The aim here is to find the biaxial strain in the (001) plane that gives ZrHf5N6 (C2/m) a volume per atom of 11.221 Å³, within 0.020 Å³. I ran the calculations with PET-OMAD-S in UPET 0.3.1. The settings are limited to -3, -2, -1 and 0 %, so any run has to use one of them.

At −1 %, the first run gave 11.312 Å³. At this point the result was too high. It is known that stretching a crystal usually gives it more volume, and that told me which side to search on. The next setting was −3 %, with a result of 11.116 Å³.

Following a straight line through the last two runs leads to about −1.9 %. The nearest available setting, −2 %, gave 11.210 Å³. Since this lies within the tolerance, no further runs were needed. The search took three runs in total.

For reference, here are all of these runs in the order they were carried out.

```
strain (%),volume per atom (Å³)
-1,11.312
-3,11.116
-2,11.210
```